The question considered here is which of 12 crystals that contain indium reaches a mean nearest-neighbour distance of 3.5909 Å to within 0.0400 Å. Calculations in the unnamed plane-wave code with r2SCAN+SOC address it, candidate by candidate. Each candidate is listed below together with its mean atomic mass, which is already known.

| candidate | structure | mean atomic mass (u) |
|---|---|---|
| In2SbN | R3m | 91 |
| InNi6Sn | P-6m2 | 73 |
| La3In | Cu3Au type | 133 |
| InCu2 | P4/nmm | 81 |
| In5Ag | P4/mmm | 114 |
| AlIn3N4 | Pm | 53 |
| AlInC | half-Heusler | 51 |
| Al2InSb2As | Cm | 81 |
| InAu6Sn | P-6m2 | 177 |
| InCu2N | R-3m | 64 |
| InP | rock salt | 73 |
| GaInBiAs | R3m | 117 |

Earlier results for crystals that contain indium show that those with a higher mean atomic mass mostly also have a larger mean nearest-neighbour distance. This tendency guides the choice of candidates here.

The first candidate is InP, with a mean nearest-neighbour distance of 2.7459 Å. Since the result falls short of the target, the next candidate is chosen with a higher mean atomic mass. This is La3In, with a mean atomic mass of 133 u, and its calculation yields 3.5888 Å. The deviation from the target lies within the tolerance. This crystal is accordingly the one sought, found after two runs.